To identify which of 12 crystals that contain antimony has a maximum zone-centre phonon frequency without LO shift of 784 cm⁻¹, within 20 cm⁻¹, candidates are calculated singly with SevenNet-l3i5+D3(BJ) in SevenNet. The table lists the mean nearest-neighbour distance of the candidates, as obtained in earlier calculations.

```
candidate          mean nearest-neighbour distance (Å)
GaInSb2 (P-4m2)                                  2.700
Sr4Sb2O (I4/mmm)                                 2.819
InAlSb2 (R3m)                                    2.703
GaInSbP (Pmm2)                                   2.517
Al2SbPO8 (P222)                                  1.725
Sb6Te6Se2S (Cm)                                  2.919
Sb2Te2Se (R-3m)                                  2.982
Mg2SbI (R3m)                                     2.720
Ga4SbAs4P (Cm)                                   2.446
BiSb3S6 (R3m)                                    2.713
Ga3In2SbAs4 (R3m)                                2.537
Sb4Te3Se3 (C2/m)                                 2.885
```

In earlier results for crystals that contain antimony, the maximum zone-centre phonon frequency without LO shift is mostly lower when the mean nearest-neighbour distance is larger. This relation is used to select the next candidate.

1. Candidate 1 is Mg2SbI, and the result is 293 cm⁻¹.
2. The result is too low. The next candidate, Al2SbPO8, has a smaller mean nearest-neighbour distance (1.725 Å) and gives 1041 cm⁻¹.
3. Since the value exceeds the target, a crystal with a larger mean nearest-neighbour distance is chosen next. This is GaInSbP, at 2.517 Å, which gives 330 cm⁻¹.
4. Since the value falls short of the target, a crystal with a smaller mean nearest-neighbour distance is chosen next. This is Ga4SbAs4P, at 2.446 Å, which gives 355 cm⁻¹.

Outcome of the screening: no match. Expected range of mean nearest-neighbour distance, from the results and the search rule: 1.725 Å to 2.446 Å. Untried candidates in that range: none. Closest computed value: 1041 cm⁻¹, for Al2SbPO8.